# A wanted minimum direct gap among crystals of space group P3m1 that contain selenium

Among 10 crystals of space group P3m1 that contain selenium, I want one whose minimum direct gap is 0.576 eV, within 0.060 eV. I run PBEsol in VASP, one candidate after another.

Known formation energies of the candidates, from earlier calculations:

```
candidate,formation energy (eV/atom)
Mg2Cd2TeSe3,-0.789
MgCd2Se2S,-0.759
Zn3Hg3SeS5,-0.445
ZnPb3Se2S2,-0.387
Mg3ZnSe4,-1.067
Cd4Pb2Te3Se3,-0.347
MgCd3TeSe3,-0.627
Mg6Se5S,-1.249
MgZn7Se2S6,-0.839
Zn2HgSeS2,-0.527
```

Earlier results for crystals of space group P3m1 that contain selenium show that those with a higher formation energy mostly have a smaller minimum direct gap. I use this to choose candidates. Starting with Mg3ZnSe4: 1.867 eV. Too high. Moving to a higher formation energy, the next choice is MgCd3TeSe3 (-0.627 eV/atom), which yields 0.600 eV. This is the crystal I was looking for.